The objective is to find, among 12 crystals of three elements, a crystal whose mean nearest-neighbour distance is 2.00 Å within 0.03 Å. Each candidate is calculated separately with PBEsol in the unnamed plane-wave code. The table below lists the known mean atomic mass for each candidate.

```
candidate          mean atomic mass (u)
Mo2Si3Ge (Amm2)                   58.13
SrCa3O4 (Pm-3m)                   33.98
Mg4As2Te (P-6m2)                  53.52
LaOF (R-3m)                       57.97
AlCoAg2 (R-3m)                    75.41
AlGa4Bi5 (Imm2)                  135.08
In2Si2O7 (C2/m)                   36.16
TiAlN (I-4m2)                     29.62
LiAuSb (P4/nmm)                  108.56
ZnPb6S7 (R-3m)                   109.50
EuAu2Sn (Heusler)                166.15
TaCrC2 (P4/mmm)                   64.24
```

Within crystals of three elements, earlier results show a larger mean nearest-neighbour distance for most of those with a higher mean atomic mass. This serves as a guide in choosing among the candidates.

A first calculation, for ZnPb6S7, gives 2.87 Å. With the result too high, a candidate with a lower mean atomic mass is selected, namely TiAlN at 29.62 u. It yields 2.01 Å. This is the crystal that was sought, and the search ends.